We want to find the biaxial strain in the (001) plane that brings the minimum direct gap of SiGe2SnO8 (C2/m) to 2.101 eV, give or take 0.020 eV, using MS2 in VASP 6.6.1. Runs can be done at -1, -0.5, 0, +0.5 and +1 %, but not at any setting in between or beyond.

The first run, at 0 %, gives 2.188 eV.

That is too high, and one run does not show which way to go, so a second run is made at +1 %. It gives 2.019 eV.

From a straight line through the two latest results, the target should be reached at about +0.51 %. Running at +0.5 %, the nearest option, gives 2.102 eV.

That meets the target of 2.101 eV. The search is complete after three runs.